The question is simple: for which biaxial strain in the (001) plane does the strain normal to the plane of Nb2CN (P4/mmm) come to -0.25 %, within a margin of 0.05 %? Calculations with r2SCAN in VASP 6.6.1 supply the answer. Any answer has to come from a short list, since runs are available at -1, -0.5, +0.5 and +1 % and nowhere in between.

At +1 %, the starting point, the result is -0.49 %. At this point the value is too low. It is well established that a crystal that is stretched in a plane usually gets thinner across it, so +0.5 % is the sensible next step. It gives -0.26 %. That is within the tolerance, so the search stops here.